Dependence of the volume per atom of NiPdSiGe (Pmc2_1) on biaxial strain in the (001) plane

For NiPdSiGe (Pmc2_1), we seek the biaxial strain in the (001) plane giving a volume per atom of 14.17 Å³, with a tolerance of 0.02 Å³, from PET-MAD-S 1.6 calculations carried out in UPET. Calculations are available only at -1, 0, +1 and +2 %.

Starting at 0 %, we obtain 14.04 Å³. It is known that stretching a crystal usually gives it more volume. As the result was too low, the search moved to +2 % and obtained 14.30 Å³. From the last two runs, a linear estimate puts the target at about +1.0 %. The closest available setting is +1 %, which gives 14.17 Å³. This value falls within the tolerance, and no further runs are needed.